### Finding a crystal with a set lattice parameter a among crystals of space group I4/mmm that contain silicon

Which of these 13 crystals of space group I4/mmm that contain silicon has a lattice parameter a of 4.0269 Å, to within 0.0400 Å? We work through them one at a time with CHGNet 0.3.0 in the chgnet package.

The candidates and their known mean atomic mass are listed in the table below.

| candidate | mean atomic mass (u) |
|---|---|
| ErNi2Si2 | 68.2 |
| PrCo2Si2 | 63.0 |
| LaIr2Si2 | 115.9 |
| CoNi2Si6 | 38.3 |
| YIr2Si2 | 105.9 |
| TaSi2 | 79.0 |
| ScNi2Si2 | 43.7 |
| LuNi2Si2 | 69.7 |
| LaCu2Si2 | 64.4 |
| LaFe2Si2 | 61.4 |
| NbSi2 | 49.7 |
| NdRh2Si2 | 81.2 |
| LaPt2Si2 | 117.0 |

Among crystals of space group I4/mmm that contain silicon, a higher mean atomic mass mostly goes with a larger lattice parameter a, according to earlier results. This tells us where to look first.

We start with CoNi2Si6, which gives 3.7969 Å.

That is too low, so next we take a crystal with a higher mean atomic mass: LaFe2Si2, whose mean atomic mass is 61.4 u. It gives 4.0522 Å.

LaFe2Si2 meets the target with 4.0522 Å, after two runs.